Goal: find the pressure that brings the density of Cs3AuTe (P6_3/mmc) to 4.9 g/cm³ within 0.1 g/cm³, using PBEsol calculations in VASP. Only the following settings can be run: 0, 1, 2 and 4 GPa.

My first setting was 0 GPa, which gives 4.0 g/cm³. Status: the value is too low. From physics, pressure raises the density. I therefore ran 1 GPa next, which returned 4.5 g/cm³. A linear estimate from the last two points puts the target near 1.8 GPa. I ran the closest setting, 2 GPa, and got 4.9 g/cm³. That is within tolerance, so I stopped there.